**Finding a crystal with the wanted band gap among crystals that contain antimony**

To find which of 9 crystals that contain antimony had a band gap of 1.9 eV (tolerance 0.1 eV), I calculated the band gap candidate by candidate using VASP with PBE0. The geometries came from an earlier relaxation with PBE+D3(BJ). For every candidate the mean atomic mass was already available, as listed below.

```
candidate,structure,mean atomic mass (u)
InSb3Te3Se3,R3m,109.98
Sb8SeS11,Pm,70.29
Sb2S3,P-3m1,67.94
SbI3Cl8,P-1,65.51
BiSbTe2Se,R3m,132.98
SbI3F8,P-1,54.54
CuSbP2Se6,P-31c,72.11
BiSb3Te3Se3,R3m,119.40
SbI3ClF7,P1,55.91
```

For crystals that contain antimony, a higher mean atomic mass had mostly gone with a smaller band gap in earlier results. I chose candidates with that in mind.

1. My first pick was BiSb3Te3Se3, with a result of 0.9 eV.
2. The result was below the target, so the next candidate needed a lower mean atomic mass. I chose CuSbP2Se6 (72.11 u), which gave 2.1 eV.
3. That was too high, so I took a crystal with a higher mean atomic mass next: InSb3Te3Se3, with a mean atomic mass of 109.98 u. It gave 0.9 eV.

After three runs, I stopped the search with nothing found. The target was 1.9 eV. The results and the search rule put the wanted mean atomic mass between 72.11 u and 109.98 u, and no candidate left untried had a mean atomic mass there. The nearest we got was CuSbP2Se6, with 2.1 eV.